## Searching crystals of space group P-3m1 that contain phosphorus for a target elastic constant C11

Among 12 crystals of space group P-3m1 that contain phosphorus, we want the one whose elastic constant C11 lies within 4 GPa of 104 GPa. We calculate the elastic constant C11 for one candidate at a time with PET-MAD-S 1.6, using UPET 0.3.1.

From earlier calculations, the mean nearest-neighbour distance of each candidate is already known:

```
candidate    mean nearest-neighbour distance (Å)
BaCd2P2                                    2.786
LiLaCu2P2                                  2.515
SrCaCu2P2                                  2.594
Mg3P2                                      2.584
BaSrMg4P4                                  2.734
SnP                                        2.424
AlIn2SbP2                                  2.709
Be2PbP2                                    2.387
ScTaP2                                     2.559
V3WP4                                      2.393
P3Se2S                                     2.605
Li2LaYCu4P4                                2.489
```

In earlier results for crystals of space group P-3m1 that contain phosphorus, candidates with a larger mean nearest-neighbour distance mostly showed a lower elastic constant C11. That trend guides the selection here.

1. We start with ScTaP2. It gives 208 GPa.
2. Too high. We move to a crystal with a larger mean nearest-neighbour distance, namely BaCd2P2 (2.786 Å), which gives 102 GPa.

This crystal meets the target of 104 GPa within the tolerance, so it is the one we were looking for, found after two runs.